### Which of the crystals that contain bismuth has the wanted minimum direct gap?

I searched 11 crystals that contain bismuth for one with a minimum direct gap of 0.41 eV, allowing 0.08 eV either way. The minimum direct gap of each candidate came from a separate rev-vdW-DF2 calculation in VASP 6.6.1.

From earlier calculations, the volume per atom of each candidate is already known:

```
candidate,structure,volume per atom (Å³)
Ge2BiSbTe5,P3m1,30.67
Bi6Te7Se2,C2/m,33.66
Sr2TaBiO6,Pmm2,16.84
BiIO,P4/nmm,24.74
BiSeCl,P6_3mc,29.75
Bi2Te2S,Cm,31.71
Bi2Se2O,P4/nmm,24.29
AlGe2BiS5,P3m1,20.99
ScGeBi3Se7,P3m1,26.93
Sc2BiIO4,P4/mmm,19.24
BiSbTe2Se,R3m,31.78
```

Earlier results for crystals that contain bismuth show that those with a larger volume per atom mostly have a smaller minimum direct gap. That gives a sensible way to choose which candidate to try.

For the first run I took BiSeCl, and the result is 1.25 eV. That is too high, so the next candidate should have a larger volume per atom: Bi6Te7Se2, with a volume per atom of 33.66 Å³. It gives 0.31 eV. A straight line through the last two results puts the target at a volume per atom of about 33.24 Å³. Of the crystals left, BiSbTe2Se comes nearest (31.78 Å³), and it gives 0.31 eV. The result is below the target. I therefore moved to a crystal with a smaller volume per atom, namely Ge2BiSbTe5 (30.67 Å³), which gives 0.42 eV. This is close enough to the target of 0.41 eV, so the search ends here, after four runs.